# Finding a wanted shear modulus among crystals of two elements

We search 10 crystals of two elements for one with a shear modulus of 68.91 GPa to within 3.00 GPa, running MACE-MPA-0 calculations in MACE one candidate at a time.

Here is the volume per atom of each candidate, as found in earlier calculations.

| candidate | structure | volume per atom (Å³) |
|---|---|---|
| Fe2Ni3 | R-3m | 11.336 |
| NiW3 | Cu3Au type | 14.611 |
| CoCu2 | fluorite | 14.620 |
| NbMo | I4_1/amd | 16.772 |
| NiBi2 | P31m | 24.819 |
| GePb | zinc blende | 32.149 |
| Hf4O | Pm-3m | 17.963 |
| NiMo3 | P2/m | 14.540 |
| NbMo2 | Fmmm | 16.442 |
| Ta2P3 | P-6m2 | 16.502 |

Earlier results for crystals of two elements show that those with a larger volume per atom mostly have a lower shear modulus. We use this to guide the choice. We start with NiBi2, whose shear modulus comes out as 13.95 GPa. With the result below the target, the next choice is NiMo3, which has a smaller volume per atom of 14.540 Å³. Its result is 70.87 GPa. With this result within the tolerance, we have found our crystal after two runs in total.